Target volume per atom of AlN (rock salt): search over biaxial strain in the (001) plane

Calculations with PET-OMat-S in UPET were used to determine the biaxial strain in the (001) plane at which the volume per atom of AlN (rock salt) reaches 8.47 Å³, within 0.01 Å³. No settings other than -0.5, 0, +0.5 and +1 % were considered in the calculations.

The first run, at 0 %, gives 8.42 Å³. The next run used +0.5 %, which gave 8.47 Å³. This setting was chosen on the side indicated by physics, since stretching a crystal usually gives it more volume and the preceding value was too low. The deviation from the target is within the tolerance. The search was therefore closed.